The target is an elastic constant C11 of 103.0 GPa, with a tolerance of 6.0 GPa. We compute candidates from 14 crystals of space group P-4m2 one after the other, using WC in SIESTA.

We take the mean nearest-neighbour distance of each candidate from earlier calculations and collect it in the table below.

<table>
<tr><th>candidate</th><th>mean nearest-neighbour distance (Å)</th></tr>
<tr><td>GaInP2</td><td>2.435</td></tr>
<tr><td>TlCuS2</td><td>2.373</td></tr>
<tr><td>MgZnO2</td><td>1.981</td></tr>
<tr><td>LiAgSnSb2</td><td>2.808</td></tr>
<tr><td>Ga3CuP2Se2</td><td>2.383</td></tr>
<tr><td>MgZnCd2O4</td><td>2.042</td></tr>
<tr><td>Si3Sn</td><td>2.446</td></tr>
<tr><td>Si3Ge</td><td>2.382</td></tr>
<tr><td>Ga3CuP2Te2</td><td>2.456</td></tr>
<tr><td>GaInN2</td><td>2.029</td></tr>
<tr><td>LiHgSnSb2</td><td>2.902</td></tr>
<tr><td>AlInSbP</td><td>2.555</td></tr>
<tr><td>TlCuTe2</td><td>2.668</td></tr>
<tr><td>MgCdO2</td><td>2.051</td></tr>
</table>

Among crystals of space group P-4m2, a larger mean nearest-neighbour distance has mostly gone together with a lower elastic constant C11 in earlier results, and the search makes use of this. The first candidate is Si3Ge, and its elastic constant C11 comes out as 169.7 GPa. The result lies above the target. We move to a larger mean nearest-neighbour distance and choose TlCuTe2 (2.668 Å), which yields 66.4 GPa. A straight line through the two latest results points to a mean nearest-neighbour distance near 2.567 Å. Of the candidates left, AlInSbP (2.555 Å) fits best. It gives 106.6 GPa. The value meets the target of 103.0 GPa within the tolerance, so this crystal is the one we want.